# Reaching a target minimum direct gap in MgZnO2 (P3m1) by adjusting the biaxial strain in the (0001) plane

Which biaxial strain in the (0001) plane gives MgZnO2 (P3m1) a minimum direct gap of 3.28 eV, within 0.01 eV? Calculations with G0W0@PBE, carried out in VASP, settle this. The geometries used here come from an earlier relaxation with PBE. Runs can be carried out at 0, +1.2, +2.4 and +3.6 %, and at no other setting.

A first run at 0 % gives 3.37 eV. The first run used an extreme setting, and its value was too high. Only settings on one side therefore remain. The next run uses +1.2 %. It gives 3.32 eV. A linear estimate from the last two results points to about +2.2 %. The closest setting that can be used is +2.4 %. It yields 3.28 eV. This lies within the tolerance of the target, and the search ends.